This search asks at which biaxial strain in the (001) plane the strain normal to the plane of ZrHfO4 (Pmmn) reaches 0.4 %, within 0.1 %. PET-OMAD-S+D3(BJ) calculations in UPET answer it. The data set contains runs at -2, -1, +1 and +2 % only.

Starting at -2 %, the calculation gives 1.0 %. The value so far is too high. Since a crystal that is stretched in a plane usually gets thinner across it, the search moves to -1 %, which gives 0.4 %. This lies within the tolerance, so the search stops.